Question: at which share of Ga replaced by Al does the lattice parameter c of Ga3InO6 (R3) reach 13.66 Å, within 0.02 Å? Calculations with MACE-MPA-0+D3(BJ) in MACE answer it. The only available settings are 0, 33.3, 66.7 and 100 %.

At 66.7 %, the first run gives 13.39 Å.

That is too low, and one run does not show which way to go, so a second run follows at 0 %: 13.75 Å.

The target lies between the results at 0 % and 66.7 %, so the next run is at 33.3 %, between them: 13.67 Å.

This meets the target of 13.66 Å within tolerance, and no further runs are needed.